Search over strain along [110] under uniaxial stress for a target transverse strain in In3Ru (P4_2/mnm)

This search fixes the strain along [110] under uniaxial stress for which In3Ru (P4_2/mnm) reaches a transverse strain of 0.973 %, give or take 0.090 %. Calculations: PBE, VASP. The setup allows runs at -3, -1.5, +1.5 and +3 % and at no other settings.

First run at -1.5 %: 0.456 %.
The current value is too low. Because a crystal that is stretched in one direction usually shrinks across it, the search continues with -3 % and gets 0.926 %.
This meets the target of 0.973 %, so no further runs are needed.